Which biaxial strain in the (001) plane gives GaN (zinc blende) a density of 6.00 g/cm³, within 0.01 g/cm³? Calculations with PBEsol in VASP will tell us. Our options for the calculation are 0, +0.8, +1.6 and +2.4 %. Any answer has to be one of these.

First we try +1.6 %, which gives 6.03 g/cm³.

We are too high at this point. The physics helps here: stretching a crystal usually lowers its density. So we move to +2.4 %, and that gives 6.00 g/cm³. This one meets the target, since +2.4 % gives 6.00 g/cm³, and we needed two runs to get there.